### Crystals that contain germanium with a desired bulk modulus

PET-OMat-S calculations in UPET 0.3.1, one candidate at a time, are used to find which of 12 crystals that contain germanium reaches a bulk modulus of 29.86 GPa within 6.00 GPa. Earlier calculations give the volume per atom of each candidate:

```
candidate,structure,volume per atom (Å³)
Ta3NbGe4Bi2Sb2,I4mm,20.13
Co3MoSi3Ge,R3,12.47
Si7GeSn4,Cm,25.44
MgGeN2,P-6m2,11.39
PtIr3Ge4,Pm,16.20
V3Co3Si2GeSn,Pm,14.35
Zn2Ru4GeSn,P4/mmm,14.61
ZrTiGe2,Pmma,17.89
Ag2HgGeTe3Se,Aem2,31.80
CuGe2Te2Se,Imm2,25.93
ZnGeN2,P3m1,11.96
TaIrGe,half-Heusler,18.22
```

For crystals that contain germanium, earlier results link a larger volume per atom mostly to a lower bulk modulus. This guides the selection.

We start with Si7GeSn4, whose bulk modulus comes out as 57.51 GPa.

The value is too high. CuGe2Te2Se, with a larger volume per atom (25.93 Å³), gives 29.97 GPa.

This crystal fulfils the requirement, and the search is complete after two runs.